This search looks for a maximum zone-centre phonon frequency without LO shift of 545 cm⁻¹, within 10 cm⁻¹, among 13 crystals of space group R3m, calculating one candidate at a time with MACE-MPA-0 in MACE.

From earlier calculations, the candidates have the following bulk moduli:

```json
[
  {"candidate": "Si3Ge5C2", "bulk modulus (GPa)": 78},
  {"candidate": "Co2NiCu", "bulk modulus (GPa)": 179},
  {"candidate": "Zn4HgSe2S3", "bulk modulus (GPa)": 58},
  {"candidate": "Be3HgTe2S2", "bulk modulus (GPa)": 55},
  {"candidate": "Zn4CdO5", "bulk modulus (GPa)": 115},
  {"candidate": "Mg2Zn2HgO5", "bulk modulus (GPa)": 106},
  {"candidate": "GaInAs2", "bulk modulus (GPa)": 53},
  {"candidate": "SiPb3", "bulk modulus (GPa)": 35},
  {"candidate": "Zn3Cd2Se4S", "bulk modulus (GPa)": 51},
  {"candidate": "VGaC2", "bulk modulus (GPa)": 163},
  {"candidate": "ScTlTeSe", "bulk modulus (GPa)": 34},
  {"candidate": "GaBAsP", "bulk modulus (GPa)": 89},
  {"candidate": "Zn5Te4S", "bulk modulus (GPa)": 46}
]
```

In earlier results for crystals of space group R3m, those with a higher bulk modulus mostly have a higher maximum zone-centre phonon frequency without LO shift. The choice of candidate follows this trend.

1. The first run, on GaInAs2, yields 238 cm⁻¹.
2. This is too low, so the next candidate has a higher bulk modulus: VGaC2, at 163 GPa. It gives 628 cm⁻¹.
3. This is too high, so the next candidate has a lower bulk modulus: Zn4CdO5, at 115 GPa. It gives 549 cm⁻¹.

That matches the target of 545 cm⁻¹, so this is the crystal sought. The search ends after three runs.